You wanted to know what pressure brings the lattice parameter a of InSb (zinc blende) to 6.28 Å, give or take 0.01 Å. I ran PBEsol calculations in Quantum ESPRESSO to find out. Bear in mind that the only settings available for runs are 0, 2, 4, 6 and 8 GPa.

At 8 GPa, the starting point, the result was 6.23 Å.

Because pressure usually shortens the lattice parameters, a value that is too low tells you which side of the range to search. I therefore went to 6 GPa and got 6.28 Å. That falls within the tolerance, so no further runs were needed.